The density of Ti2SnPbO6 (P4/mmm) as a function of pressure

The aim is to find, by calculation with SevenNet-0 in SevenNet 0.13.0, the pressure for which the density of Ti2SnPbO6 (P4/mmm) equals 7.17 g/cm³ within 0.02 g/cm³. Calculations are available at 0, 3, 6 and 9 GPa and at no other settings.

A first calculation is made at 0 GPa and returns 6.92 g/cm³.

The value so far is too low. Since pressure raises the density, the next setting is 3 GPa, which gives 7.04 g/cm³.

Fitting a straight line to the last two runs gives an estimate of about 6.2 GPa for the target. With 6 GPa as the nearest available setting, the result is 7.16 g/cm³.

This lies within the tolerance of the target, and the search ends after three runs.